My goal was to find, among 9 crystals that contain aluminium, one whose elastic constant C33 comes to 123.45 GPa within 7.00 GPa. I ran SevenNet-0 calculations in SevenNet for one candidate at a time.

Here is the formation energy for each candidate, taken from earlier calculations:

| candidate | structure | formation energy (eV/atom) |
|---|---|---|
| ScAl4BN6 | P3m1 | -1.235 |
| Al2GeSnO6 | R3 | -2.073 |
| Al6NiCuPt2 | P3m1 | -0.730 |
| ScMn2AlAs | I4mm | -0.449 |
| Al4Ni2PtRu | R-3m | -0.819 |
| LuAlO3 | R3m | -3.334 |
| SmMn2AlAs | I4mm | -0.484 |
| YZr3HfAlN2 | P3m1 | -1.030 |
| Al2GaInO6 | R32 | -2.302 |

The choice was guided by earlier results on crystals that contain aluminium: those with a higher formation energy mostly have a lower elastic constant C33.

I started with ScAl4BN6, whose elastic constant C33 came out at 378.56 GPa. That was too high. I tried ScMn2AlAs next, with a formation energy of -0.449 eV/atom, which is higher, and found 128.28 GPa. That makes this the crystal I was after, matching 123.45 GPa closely enough.